Which of 9 crystals that contain germanium has a density of states at the Fermi level of 0.47 states/eV per atom, within 0.01 states/eV per atom? The density of states at the Fermi level is calculated for one candidate at a time with PBE in SIESTA. The candidates and their mean nearest-neighbour distance, as found in earlier calculations, are as follows.

```
candidate     structure  mean nearest-neighbour distance (Å)
GePb2C              R3m                                2.477
Ni3PtGe4             Pm                                2.409
GeSn        zinc blende                                2.707
TaMoSi2Ge2           Cm                                2.671
TiNbGe2            Amm2                                2.748
HfTiGe2           P-6m2                                2.782
Si2GeC              R3m                                2.059
Au4GePbP4          Amm2                                2.393
TiTaGe2            Amm2                                2.741
```

The choice is guided by a trend seen in earlier results for crystals that contain germanium: those with a larger mean nearest-neighbour distance mostly show a higher density of states at the Fermi level. The first candidate is Au4GePbP4, with a density of states at the Fermi level of 0.34 states/eV per atom. The result is below the target. The next candidate, GePb2C, has a larger mean nearest-neighbour distance of 2.477 Å and gives 0.28 states/eV per atom. Contrary to the rule of thumb, GePb2C took the value further from the target. The mean nearest-neighbour distance is evidently not the only factor, and the search goes on. To bring the value up, a crystal with a larger mean nearest-neighbour distance is chosen: GeSn, at 2.707 Å. It gives 0.03 states/eV per atom. This step, to GeSn, went against the rule of thumb and away from the target. The mean nearest-neighbour distance is therefore not everything, and the search continues. To bring the value up, a crystal with a larger mean nearest-neighbour distance is chosen: TiNbGe2, at 2.748 Å. It gives 0.47 states/eV per atom. Since the value is within the tolerance, this crystal is the answer, and no further crystals need to be checked.